At which pressure does the mean nearest-neighbour distance of Tl (hcp) reach 3.4683 Å, within 0.0030 Å? Calculations with PET-OMat-S in UPET answer the question. Calculations are available only at 0, 0.5, 1 and 2 GPa.

A first run at 0 GPa yields 3.4838 Å. So far the value is too high. It is known that pressure usually brings the atoms closer together, and this points to 1 GPa as the next setting. The calculation there gives 3.4530 Å. Drawing a straight line through the last two results puts the target near 0.50 GPa. The run is made at 0.5 GPa, the nearest available setting, and gives 3.4676 Å. The result is within the tolerance, and with that the search is complete after three runs.

Each of the runs described so far appears in the table below, in the order in which it was carried out.

| pressure (GPa) | mean nearest-neighbour distance (Å) |
|---|---|
| 0 | 3.4838 |
| 1 | 3.4530 |
| 0.5 | 3.4676 |